### Searching among crystals of space group P3m1 for a chosen basal-plane lattice thermal conductivity at 300 K

The task is to pick out, from 14 crystals of space group P3m1, one that has a basal-plane lattice thermal conductivity at 300 K of 13.01 W/(m K) within 1.00 W/(m K). We calculate the basal-plane lattice thermal conductivity at 300 K for a single candidate at a time with PET-OMat-S, run in UPET. The table below lists the Debye temperature of all candidates, taken from calculations done earlier.

\begin{tabular}{lr}
\hline
candidate & elastic Debye temperature (K) \\
\hline
Al2InP3 & 415.1 \\
Zn5HgSe2S4 & 275.8 \\
AlGa2As2P & 364.6 \\
AlGaInAs3 & 291.8 \\
ZnCd3Te2Se2 & 181.7 \\
Cd2SeS & 198.2 \\
GaBPN & 733.4 \\
Al3Ga2InSb6 & 239.7 \\
Ga6SbP5 & 360.5 \\
Al2InAsP2 & 373.9 \\
BeCd5Te4Se2 & 175.8 \\
SrMg2AsP & 380.0 \\
ZnCd5Te4Se2 & 171.6 \\
CdHgS2 & 187.3 \\
\hline
\end{tabular}

We can let earlier results guide the search. Among crystals of space group P3m1, those with a higher Debye temperature have mostly also shown a higher basal-plane lattice thermal conductivity at 300 K. We begin with AlGaInAs3, whose basal-plane lattice thermal conductivity at 300 K comes out as 17.42 W/(m K). This is too high, so we next try a crystal with a lower Debye temperature: Al3Ga2InSb6, whose Debye temperature is 239.7 K. It gives 13.35 W/(m K). With this result we have found the crystal we were after, and no further calculations are needed. In total, the search for 13.01 W/(m K) took two runs.